Finding the biaxial strain in the (001) plane that gives Si3Sn (P-4m2) the strain normal to the plane we want

At what biaxial strain in the (001) plane does the strain normal to the plane of Si3Sn (P-4m2) reach 1.197 %, to within 0.100 %? In this example we answer that question with PBE calculations in the unnamed plane-wave code. Only the following settings are available for the runs: -1.6, -0.8, +0.8 and +1.6 %.

A first run at +1.6 % returns -1.269 %.

So far the value is too low. Since a crystal that is stretched in a plane usually gets thinner across it, the next setting to try is +0.8 %, which gives -0.631 %.

If we draw a straight line through the last two results, it meets the target at roughly -1.49 %. We therefore run at -1.6 %, the closest available setting, and get 1.247 %.

That is close enough to the target of 1.197 %, and we can stop.